# Adjustment of the mean nearest-neighbour distance of SrCl2 (fluorite) through the thickness of a film with (110) faces

Calculations with PBE, performed in SIESTA, are used to find the thickness of a film with (110) faces that brings the mean nearest-neighbour distance of SrCl2 (fluorite) to 3.008 Å within 0.001 Å. Only the settings 7.3, 12.2, 17.1 and 22 Å could be sampled in the runs.

The first calculation, at 17.1 Å, gives 3.000 Å. As the value is too low and one run gives no indication of the direction to take, the calculation is repeated at 7.3 Å, yielding 2.986 Å. As the previous change increased the deviation from the target, the next run is carried out at 22 Å on the opposite side and gives 3.008 Å. Since the deviation from 3.008 Å is within the tolerance, this setting was accepted and the search was terminated after three runs.